Candidates from crystals with the rutile structure with a required lattice parameter a

This search goes through 9 crystals with the rutile structure to find one with a lattice parameter a of 5.31 Å within 0.05 Å. The calculations use r2SCAN in VASP, one crystal at a time.

The mean atomic mass of each candidate is already known and is listed in the following table.

```
candidate  mean atomic mass (u)
PbCl2                      92.7
TiS2                       37.3
NbO2                       41.6
Mo2N                       68.6
CaGe2                      61.8
PbH2                       69.7
MgF2                       20.8
NiF2                       32.2
Na2O                       20.7
```

Earlier results for crystals with the rutile structure show that those with a higher mean atomic mass mostly have a larger lattice parameter a. This guides the choice of the next candidate.

1. The first candidate is MgF2, and its lattice parameter a comes out as 4.60 Å.
2. To bring the value up, we go to a higher mean atomic mass. The candidate NbO2, at 41.6 u, gives 4.98 Å.
3. Following a straight line through the last two results, the target should lie near a mean atomic mass of 59.7 u. The closest remaining candidate, CaGe2 at 61.8 u, gives 5.67 Å.

The search was stopped after three runs. Its rule, together with the values obtained, points to a mean atomic mass somewhere between 41.6 u and 61.8 u, and no untried candidate lies there. The closest result was the one for NbO2, which gave 4.98 Å.